The goal is a band gap of 1.767 eV, within 0.100 eV, among 13 crystals that contain barium. We calculate candidates one by one with RPBE in SIESTA.

The table lists the mean atomic mass of each candidate, which is already known.

```json
[
  {"candidate": "BaLiAs", "structure": "P-6m2", "mean atomic mass (u)": 73.1},
  {"candidate": "BaSrZr2O6", "structure": "Amm2", "mean atomic mass (u)": 50.3},
  {"candidate": "BaTiO3", "structure": "P4mm", "mean atomic mass (u)": 46.6},
  {"candidate": "Ba2Cl2O", "structure": "Cmmm", "mean atomic mass (u)": 72.3},
  {"candidate": "RbBa3", "structure": "P6_3/mmc", "mean atomic mass (u)": 124.4},
  {"candidate": "BaNbO3", "structure": "cubic perovskite", "mean atomic mass (u)": 55.6},
  {"candidate": "Ba2SrZr3O9", "structure": "P-3m1", "mean atomic mass (u)": 52.0},
  {"candidate": "Ba2LaNbO6", "structure": "Fm-3m", "mean atomic mass (u)": 60.2},
  {"candidate": "Ba4AlSn3", "structure": "Pmm2", "mean atomic mass (u)": 116.6},
  {"candidate": "BaGa4Cu3", "structure": "P4/mmm", "mean atomic mass (u)": 75.9},
  {"candidate": "Cs2BaHfS4", "structure": "P-3m1", "mean atomic mass (u)": 88.7},
  {"candidate": "Ba2ZrSnO6", "structure": "Fm-3m", "mean atomic mass (u)": 58.1},
  {"candidate": "Ba3ZrTi2O9", "structure": "Cmmm", "mean atomic mass (u)": 49.5}
]
```

Earlier results for crystals that contain barium suggest a rule of thumb. If the mean atomic mass is higher, the band gap is mostly smaller, and this steers the search.

1. For BaLiAs, the first candidate, we get 0.728 eV.
2. This is too low, so we move to a crystal with a lower mean atomic mass: BaNbO3, with 55.6 u. It gives 0.000 eV.
3. The result for BaNbO3 moves away from the target, against the rule of thumb, so the mean atomic mass does not decide everything. Since the value is too low, we try BaTiO3, which has a lower mean atomic mass (46.6 u). It gives 1.746 eV.

This crystal matches the target of 1.767 eV, and the search ends.